## Adjusting strain along [100] under uniaxial stress to reach a target density of states near the Fermi level in VNiAs2 (Pmn2_1)

The aim is to find the strain along [100] under uniaxial stress that brings the density of states near the Fermi level of VNiAs2 (Pmn2_1) to 0.725 states/eV per atom, within a tolerance of 0.005 states/eV per atom. The calculations are carried out with PBEsol in VASP. Calculations could be carried out only at the following settings: -1.6, -0.8, 0, +0.8 and +1.6 %.

Starting at −0.8 %, the calculation yielded 0.707 states/eV per atom.

As the value is too low and the direction is not yet known, a second point was calculated at +0.8 %. The result was 0.654 states/eV per atom.

The last two results, joined by a straight line, indicate roughly −1.34 %. At −1.6 %, the closest setting, the result was 0.728 states/eV per atom.

The result agrees with the target of 0.725 states/eV per atom within the tolerance, so no further runs are needed. The search took three runs.